Finding the biaxial strain in the (0001) plane that gives TaNbC2 (R-3m) a chosen mean nearest-neighbour distance

The aim is to find the biaxial strain in the (0001) plane at which TaNbC2 (R-3m) has a mean nearest-neighbour distance of 2.1989 Å, within 0.0009 Å. The runs use LDA in VASP. Runs can be made at -1.5, -1, -0.5 and 0 % only.

The search starts at 0 %. This gives 2.2095 Å. So far the value was too high. The search moved to −0.5 % because stretching a crystal usually moves its atoms apart. This run gave 2.2051 Å. A linear estimate from the last two runs puts the target near −1.20 %. The closest setting is −1 %, which gives 2.2007 Å. The step went in the right direction but fell short. At −1.5 %, further along, the value is 2.1963 Å. The results for −1.5 % and −1 % lie on either side of the target of 2.1989 Å. These two settings are neighbours, so no setting between them is available. Neither result is within the tolerance. The nearer one is −1 %, at 2.2007 Å. A straight line between them gives about −1.20 %.